### Search among crystals that contain hafnium for a crystal with a given formation energy

Which of 13 crystals that contain hafnium has a formation energy of -3.1856 eV/atom within 0.1000 eV/atom? The formation energy is calculated with PBEsol in VASP, one candidate at a time.

Previously calculated volumes per atom of the candidates are given in the table below.

| candidate | volume per atom (Å³) |
|---|---|
| BaHfN2 (R3m) | 19.4 |
| Hf2Al3Ir (R-3m) | 16.4 |
| HfWO5 (C2/m) | 14.0 |
| Hf3SnO8 (I-42m) | 11.0 |
| Hf3Pt4 (I4/mmm) | 17.6 |
| Hf2CN (Fd-3m) | 11.8 |
| ZrHfTi2O8 (P422) | 10.3 |
| ZrHf2GeS8 (R3m) | 18.4 |
| Hf2Co (antifluorite) | 18.8 |
| HfGaAu (half-Heusler) | 19.7 |
| Hf3Si5Ge4C4 (Pm) | 14.7 |
| HfSi2 (Fddd) | 15.7 |
| Hf4NbC5 (I4/mmm) | 11.9 |

Previous results for crystals that contain hafnium link a larger volume per atom mostly to a higher formation energy, and the choice is based on this.

The search begins with Hf3Si5Ge4C4, with a formation energy of -0.0334 eV/atom. Since the result is too high, we turn to a smaller volume per atom and take ZrHfTi2O8 (10.3 Å³). It gives -3.3632 eV/atom. Linearly, the last two results point to a volume per atom of about 10.5 Å³. Among the remaining candidates, Hf3SnO8 (11.0 Å³) is closest. It gives -3.1477 eV/atom. This crystal matches the target of -3.1856 eV/atom within tolerance and is the one sought, found after three runs.